# Selection of a crystal from films that contain potassium for a set ionisation energy

A search was made among 10 films that contain potassium for an ionisation energy of 3.81 eV, within 0.10 eV, with each candidate calculated in turn using LDA in CP2K 2026.2. The calculations used structures that had previously been relaxed with PBE. For each candidate, the band gap obtained in earlier calculations is listed in the table that follows.

| candidate | crystal structure | film | band gap (eV) |
|---|---|---|---|
| KLaTi2O6(100) | I-42m | 8.3 Å | 2.15 |
| KIO4(001) | I4_1/a | 13.0 Å | 2.55 |
| K2MgMnF6(110) | C2/m | 9.3 Å | 2.19 |
| K2Pb2SbP(11-20) | P3m1 | 4.4 Å | 0.78 |
| K2NaAlAs2(010) | Ibam | 7.6 Å | 0.66 |
| KSbSe2(001) | P2/c | 18.8 Å | 0.96 |
| K2NaCl3(110) | I4/mmm | 12.4 Å | 4.54 |
| Cs2KScCl6(110) | Fm-3m | 15.7 Å | 3.63 |
| K2CdSiSe4(100) | I-4 | 3.8 Å | 1.44 |
| K4ZnP2(11-20) | R-3m | 8.5 Å | 0.18 |

For films that contain potassium, previous results indicated that the band gap and the ionisation energy mostly rose together, those with a larger band gap having a higher ionisation energy. This informed the selection.

K4ZnP2(11-20) was calculated first, and its ionisation energy was found to be 2.99 eV. As the value fell short of the target, the next candidate was K2Pb2SbP(11-20), whose band gap was larger at 0.78 eV. The result was 3.82 eV. With this result the search was complete, as the crystal met the target.